Matching a required band gap of WMoSe2S2 (single layer) through the biaxial strain in its plane

This search looked for the biaxial strain in its plane that gave WMoSe2S2 (single layer) a band gap of 1.28 eV, within 0.02 eV. The band gap was calculated with LDA, using PySCF. The crystal structures used here had been relaxed beforehand with PBE. Runs were possible only at the settings 0, +0.75, +1.5 and +2.25 %, so the calculations were limited to these values.

A first run was made at 0 %. It gave 1.47 eV.

The value from the first run was too high, and that run had been made at one end of the range of settings. This left only settings on one side, and of these +0.75 % was run next, giving 1.42 eV.

From a straight line through the two most recent runs, the target lay at about +2.85 %. The next run was made at +2.25 %, the nearest available setting, and gave 1.15 eV.

A straight line through the last two runs reached the target at about +1.53 %. The nearest available setting was +1.5 %, which gave 1.29 eV.

As this was close enough to 1.28 eV, the search was finished.

For reference, the runs from this section were collected in the following table in the order they were made.

\begin{tabular}{lr}
\hline
strain (\%) & band gap (eV) \\
\hline
0 & 1.47 \\
0.75 & 1.42 \\
2.25 & 1.15 \\
1.5 & 1.29 \\
\hline
\end{tabular}